Suppose we need the mean nearest-neighbour distance of Na3ScCl6 (P2_1/c) to be 2.5932 Å, within 0.0009 Å. Calculations with PBE in the unnamed plane-wave code tell us which biaxial strain in the (001) plane achieves this. Calculations are available only at the following settings: -2.4, -1.6, -0.8 and 0 %.

Starting at 0 %, the result is 2.5995 Å.

The value so far is too high. Since stretching a crystal usually moves its atoms apart, the next setting to try is -1.6 %, which gives 2.5873 Å.

Following a straight line through the previous two results leads to about -0.83 %, so the next run is at -0.8 %. It gives 2.5928 Å.

This is close enough to 2.5932 Å to end the search, which took three runs in total.